Which of 9 crystals of two elements has a band gap of 1.14 eV, within 0.07 eV? The band gap is calculated for one candidate at a time with HSE06 in VASP. All structures had first been relaxed with r2SCAN. The properties were then calculated with another method.

The table below lists the mean atomic mass of each candidate, which is already known.

```
candidate         mean atomic mass (u)
TiAu (CsCl type)                   122
Ga2Ru (Fddd)                        80
Si3Sn (Pmn2_1)                      51
InO (I4/mmm)                        65
Si5Ge (P3m1)                        36
CdO2 (Pa-3)                         48
InP (rock salt)                     73
Na3Bi (P6_3/mmc)                    69
Ge3Pb (P-4m2)                      106
```

The choice is guided by earlier results for crystals of two elements. In these, the crystals with a higher mean atomic mass mostly have a smaller band gap.

The first calculation is for Na3Bi and gives 0.00 eV. The value is short of the target, so a crystal with a lower mean atomic mass comes next. For Si5Ge, with 36 u, the result is 1.13 eV. This matches the target of 1.14 eV within the tolerance, so this crystal is the one we are looking for.